Finding the pressure that gives BaSrZrHfO6 (P2/m) the wanted volume per atom

The goal is a volume per atom of 13.87 Å³ for BaSrZrHfO6 (P2/m), within 0.03 Å³. We vary the pressure and calculate each setting with r2SCAN in the unnamed code. We pick the answer from 0, 2, 4, 6 and 8 GPa, because those are the only settings we can run.

We begin with 4 GPa, which gives 14.01 Å³. So far the result is too high. We know that pressure lowers the volume per atom, so the next run uses 6 GPa and gives 13.85 Å³. This meets the target of 13.87 Å³ within the tolerance, which ends the search after two runs.